**Dependence of the volume per atom of Ca3NiReSe7 (I4mm) on pressure**

The aim is the pressure giving Ca3NiReSe7 (I4mm) a volume per atom of 22.03 Å³, within 0.09 Å³, found by PBEsol calculations in VASP. The runs are restricted to 0, 1.5, 3 and 4.5 GPa.

Run one, at 0 GPa, gives 22.74 Å³.

The result is too high, and because pressure lowers the volume per atom, the correction points toward 3 GPa. The run there gives 21.46 Å³.

A linear estimate places the target at about 1.7 GPa. The run at the nearest setting, 1.5 GPa, yields 22.04 Å³.

As this lies within the tolerance, no further runs are needed. The search took three runs.